Calculations with SevenNet-l3i5+D3(BJ) in SevenNet are used to find the biaxial strain in the (0001) plane that gives KYS2 (R-3m) a volume per atom of 24.808 Å³, with a tolerance of 0.050 Å³. Runs are available at -1.5, -0.75, 0, +0.75 and +1.5 % and at no intermediate or further settings.

The first calculation is done at 0 % and gives 25.238 Å³. Because stretching a crystal usually gives it more volume, a value that is too high indicates which side to search. The next setting was −1.5 %, and the result was 24.779 Å³. This is within the tolerance, so the search ends after two runs. By interpolation between the runs, the value 24.808 Å³ corresponds to about −1.405 %.